Target band gap of Al2GaInSb4 (Pmm2) and the corresponding pressure

We require the pressure that brings the band gap of Al2GaInSb4 (Pmm2) to 0.523 eV (tolerance 0.005 eV). Runs were made with VASP at the PBEsol level. Only the settings 0, 1, 2, 3 and 4 GPa are available for calculation.

Starting at 0 GPa, the value obtained is 0.440 eV. Because the first setting was at the edge of the range and its value was too low, the remaining settings all lie in one direction. 1 GPa follows and returns 0.471 eV. Drawing a straight line through the two most recent results puts the target near 2.7 GPa. At 3 GPa, the closest available setting, the result is 0.524 eV. This meets the target of 0.523 eV within tolerance. The search is complete after three runs.